There are 12 crystals of three elements to choose from, and the goal is a basal-plane thermal expansion coefficient at 300 K of 3.87 ×10⁻⁶/K within 0.90 ×10⁻⁶/K. Candidates are calculated in turn with PBEsol in Quantum ESPRESSO. Here is the bulk modulus of each candidate, taken from earlier calculations:

| candidate | structure | bulk modulus (GPa) |
|---|---|---|
| BaClF | P4/nmm | 48 |
| Zr2CN | P4/mmm | 254 |
| KNbO2 | P6_3/mmc | 153 |
| KLiSe | P4/nmm | 27 |
| AlBN2 | P-4m2 | 268 |
| Sc2AlN3 | P-3m1 | 226 |
| CaCrO4 | I4_1/amd | 78 |
| CdCN2 | R-3m | 98 |
| CsLaS2 | R-3m | 40 |
| Hf3TiN4 | P4/mmm | 285 |
| NaYO2 | R-3m | 88 |
| GeSiC2 | P-4m2 | 204 |

The choice follows a trend seen in earlier results for crystals of three elements: those with a higher bulk modulus mostly have a smaller basal-plane thermal expansion coefficient at 300 K. For CdCN2, the first candidate, the result is 12.98 ×10⁻⁶/K. That is too high, so the next pick has a higher bulk modulus: Sc2AlN3, with 226 GPa. It gives 7.63 ×10⁻⁶/K. Too high. The next candidate is AlBN2, whose bulk modulus is higher at 268 GPa, and it gives 3.96 ×10⁻⁶/K. That matches the target within the tolerance, so the search stops with this crystal.